Finding the thickness of a film with (001) faces that gives BaBr2 (Pnma) a target minimum direct gap

Using PBEsol+D3(BJ) in SIESTA, the thickness of a film with (001) faces was adjusted from run to run to bring the minimum direct gap of BaBr2 (Pnma) to 5.533 eV, within 0.050 eV. The crystal structures had been relaxed beforehand with r2SCAN, not with the method used for these calculations. The available settings are limited to 4.9, 9.9, 14.8 and 19.7 Å.

The first run, at 14.8 Å, gives 4.749 eV. Being too low, the first result leaves the direction open. A second run at 9.9 Å returns 4.997 eV. Moving further in the same direction, to 4.9 Å, gives 5.532 eV. The result falls within the tolerance, which completes the search.